The pressure is varied until the density of TiAlBi2O6 (Fm-3m), calculated with PBEsol in Quantum ESPRESSO, lies within 0.020 g/cm³ of 9.004 g/cm³. The choice is limited to 0, 3, 6 and 9 GPa, since runs are possible only there.

The first run, at 0 GPa, gives 8.629 g/cm³. 6 GPa comes next and gives 8.879 g/cm³. It was chosen because the value so far is too low and pressure raises the density. By a straight line through the last two points the target lies at about 9.0 GPa. The run at 9 GPa, nearest to it, gives 8.996 g/cm³. This meets the target of 9.004 g/cm³ within the tolerance after three runs.